## Screening crystals of space group P-6m2 by elastic constant C44

Among 12 crystals of space group P-6m2, which one reaches an elastic constant C44 of 215.4 GPa, within 8.0 GPa? Calculations with PET-OMat-S in UPET go through them one at a time.

Each candidate's volume per atom is available from earlier work, summarised here:

```
candidate  volume per atom (Å³)
AgAu4Pd                    17.8
CsBa2PCl2                  38.4
NbWB4                       9.6
DyFePt4                    17.8
Co7Ir                      11.5
TiNb3N4                    10.8
MgTiIn2N4                  13.6
Co3Cu5Ru2                  12.0
MnFe2Pt                    12.7
CrFeB4                      7.9
Sc2TaNbN4                  10.9
CuRu3                      13.5
```

Among crystals of space group P-6m2, a larger volume per atom has mostly gone with a lower elastic constant C44 in earlier results. That is used here to pick candidates.

1. Candidate one is Co7Ir, and it gives 84.7 GPa.
2. Since the value falls short, we turn to NbWB4, with a smaller volume per atom of 9.6 Å³. The result is 214.5 GPa.

That matches 215.4 GPa closely enough, so this crystal is the one.